The task is to pick from 11 crystals of space group Imm2 the one whose Young's modulus is 61 GPa, to within 9 GPa. Each candidate in turn is calculated with PET-MAD-S 1.6+D3(BJ), using UPET. Earlier calculations give the mean nearest-neighbour distance of each candidate:

```
candidate	mean nearest-neighbour distance (Å)
Cd4HgS5	2.5343
LuScInN3	2.2797
Ta2Nb4AsP5	2.5258
NbReMo2S8	2.4036
Ga2InSb3	2.6670
GaIn4As5	2.5551
In5As3P2	2.5717
Be2HgTe2Se	2.4304
W3MoO8	2.0271
Mg2HgTe2Se	2.7007
AlGa2Sb2As	2.5592
```

A guide for crystals of space group Imm2: when the mean nearest-neighbour distance is larger, the Young's modulus is mostly lower. Earlier results show this.

1. First comes Be2HgTe2Se, with a result of 75 GPa.
2. That is too high. So we take a crystal with a larger mean nearest-neighbour distance: Ta2Nb4AsP5, at 2.5258 Å. It gives 253 GPa.
3. With Ta2Nb4AsP5, the value moved away from the target. So the mean nearest-neighbour distance does not settle the result by itself. We keep searching. Since the value is too high, the next candidate has a larger mean nearest-neighbour distance. That is Ga2InSb3, with 2.6670 Å. Its result is 65 GPa.

That matches the target of 61 GPa. The search ends here.